Finding the share of Se replaced by S that gives GaAgHg2Se4 (I-42m) a wanted volume per atom

Here we search for the share of Se replaced by S that gives GaAgHg2Se4 (I-42m) a volume per atom of 23.72 Å³, within 0.20 Å³, using r2SCAN in VASP 6.6.1. The choice is limited to 0, 25, 50, 75 and 100 %, the only settings at which runs can be made.

We start at 75 % and get 24.57 Å³.

The value is too high. With only one run we cannot yet tell which direction lowers it, so a second run follows at 100 %: 23.77 Å³. That is close enough to 23.72 Å³, so we stop.